The target is an in-plane stress of -0.968 GPa for Sn6S (P-31c), within 0.080 GPa. The corresponding biaxial strain in the (0001) plane is located by a sequence of rev-vdW-DF2 calculations in VASP 6.6.1. The available runs are restricted to -1, -0.5, +0.5 and +1 %, and no intermediate settings can be computed.

At -0.5 %, the first calculation yields -0.442 GPa. The current value is too high. It is known that more stretching needs more tensile stress. The search therefore moves to -1 %, which yields -0.920 GPa. Since this is within the tolerance, the search terminates here, having required two runs.